The task is to pick, from 9 crystals that contain tin, one with a transverse speed of sound of 1.43 km/s, allowing 0.08 km/s either way. The transverse speed of sound of each candidate is calculated with MACE-MPA-0 in MACE, one at a time.

The table below lists the mean nearest-neighbour distance for each candidate, taken from earlier calculations.

| candidate | structure | mean nearest-neighbour distance (Å) |
|---|---|---|
| SiSn3O8 | Immm | 1.918 |
| Mg4SnO5 | R-3m | 2.169 |
| NiSn2 | P-3m1 | 2.621 |
| Ca6SnPbO2 | Fm-3m | 2.647 |
| Ge2Sn2Te3Se | Cm | 2.884 |
| Si5Sn | P2/m | 2.411 |
| Ge3Sn2Te4Se | R3m | 2.896 |
| ZrNi2Sn | P6_3/mmc | 2.613 |
| Si7Ge8Sn | F-43m | 2.425 |

A useful guide here comes from earlier results for crystals that contain tin. In these, a larger mean nearest-neighbour distance is mostly found together with a lower transverse speed of sound, and we chose candidates accordingly.

The calculation for Si7Ge8Sn, the first candidate, gives 2.99 km/s. That lies above the target, so we move to Ge3Sn2Te4Se, which has a larger mean nearest-neighbour distance of 2.896 Å. The calculation gives 1.46 km/s. With this result the crystal meets the requirement, and the search stops.